Calculations with CHGNet 0.3.0, run in the chgnet package, are made one candidate at a time to find which of 12 crystals that contain tellurium reaches a maximum zone-centre phonon frequency without LO shift of 766 cm⁻¹, within 30 cm⁻¹.

The table below lists the mean atomic mass of each candidate, which is already known.

```
candidate    structure  mean atomic mass (u)
Ge2TeS          P4/mmm                  76.2
Cd2TeS          P4/mmm                  96.1
MoTe2O9         P4/mmm                  41.3
Sn2TeS          P4/mmm                  99.3
Fe3TeO6             R3                  39.1
ZnCdTe2          P-4m2                 108.2
ZnTe       zinc blende                  96.5
In2Te3            Imm2                 122.5
Eu2TeS          P4/mmm                 115.9
MoTeO6          P4/mbm                  39.9
ZnTeO4            P2/c                  42.8
Li2TiTeO6         Pmm2                  28.5
```

Within crystals that contain tellurium, those with a higher mean atomic mass have mostly shown a lower maximum zone-centre phonon frequency without LO shift in earlier results, and this guides the search.

1. The first candidate is Sn2TeS, and its maximum zone-centre phonon frequency without LO shift comes out as 87 cm⁻¹.
2. Since the value is too low, we turn to Fe3TeO6, with a lower mean atomic mass of 39.1 u. The result is 584 cm⁻¹.
3. The value falls short of the target, so the next choice is Li2TiTeO6, whose mean atomic mass is lower at 28.5 u. Its result is 756 cm⁻¹.

This is the crystal that was sought, and no further candidates need to be checked.